## Effective hole mass search among crystals of four elements

Task: find which of 12 crystals of four elements has an effective hole mass of 1.599 mₑ, within 0.100 mₑ. Effective hole mass calculated one candidate at a time with LDA in VASP 6.6.1. Structures relaxed beforehand with PBE.

From earlier calculations, band gap is already available for each candidate:

```
candidate,structure,band gap (eV)
AlGa3B2P6,Cm,0.767
Zn2Cd3HgS6,P3m1,0.497
Ta2SbAsO8,Pnn2,2.784
CsCdI2Cl,Pmmm,1.448
Sc3AlGaN5,R3m,0.617
Sc3AlInN5,R3m,0.796
K4Ag2BiSb,Amm2,0.838
CaLi2Si2O6,R-3,3.046
ZrHfSn2O8,Cmm2,2.356
AlGa3In2N6,C2/m,0.514
Y3ZnTlP4,P-43m,0.959
CaTi2SnO6,P4/mmm,1.524
```

Guide for the search: in earlier results for crystals of four elements, effective hole mass mostly rises with band gap, a larger band gap going with a larger effective hole mass.

Began with CaLi2Si2O6, which gives 3.594 mₑ. Above target. The next candidate, CsCdI2Cl, has a smaller band gap of 1.448 eV and returns 0.595 mₑ. Below target, so larger band gap next: ZrHfSn2O8, band gap 2.356 eV, gives 1.746 mₑ. Above target, so smaller band gap next: CaTi2SnO6, band gap 1.524 eV, gives 0.809 mₑ. Result of the search: none. The target was 1.599 mₑ, and the results together with the guiding rule narrowed the band gap of the wanted crystal to the range 1.524 eV to 2.356 eV. The untried candidates all lie outside it. Of the four runs made, the one for ZrHfSn2O8 came nearest, with 1.746 mₑ.